### Search over biaxial strain in the (001) plane for a chosen mean nearest-neighbour distance in ZnS (zinc blende)

For ZnS (zinc blende), the biaxial strain in the (001) plane giving a mean nearest-neighbour distance of 2.3078 Å within 0.0009 Å is sought by calculation (PBEsol+D3, SIESTA 5.4.2). Available settings for the runs: -1, 0, +1 and +2 %. No other values can be run.

First run at 0 %: 2.3137 Å.

With the value too high, −1 % is taken next, since stretching a crystal usually moves its atoms apart. Obtained: 2.3082 Å.

That meets the target 2.3078 Å within tolerance. Search stopped after two runs.